To identify which of 11 crystals that contain cobalt has a net spin moment per atom of 1.324 μB within 0.050 μB, we compute the net spin moment per atom of individual candidates sequentially with PBE in VASP. Earlier calculations provide the density of states near the Fermi level for every candidate, as summarised in the following table.

| candidate | structure | DOS within 0.2 eV of the Fermi level (states/eV per atom) |
|---|---|---|
| Co2CuO3 | I4/mmm | 1.2 |
| Co4Ir | C2/m | 1.4 |
| Co3Cu | P-6m2 | 1.0 |
| CoIr2Ru | C2/m | 1.2 |
| CoNiPt | P3m1 | 1.2 |
| Hf2CoPt3Si4 | P-4m2 | 0.6 |
| InCo2Sb | P2_1 | 1.0 |
| Co2Ni2PtSi3 | Pm | 0.7 |
| GdCo5 | P6/mmm | 1.7 |
| CoRuSiGe | Pm | 0.6 |
| Hf2CoPt3Si4 | C222 | 0.5 |

As earlier results for crystals that contain cobalt show, candidates whose density of states near the Fermi level is higher usually have a net spin moment per atom that is larger as well. The search is steered by this trend. The first candidate is CoNiPt, with a calculated net spin moment per atom of 0.928 μB. The result being too low, the search proceeds to Co4Ir, whose density of states near the Fermi level of 1.4 states/eV per atom is higher. It returns 1.355 μB. This identifies the crystal sought, and no further candidates need to be examined.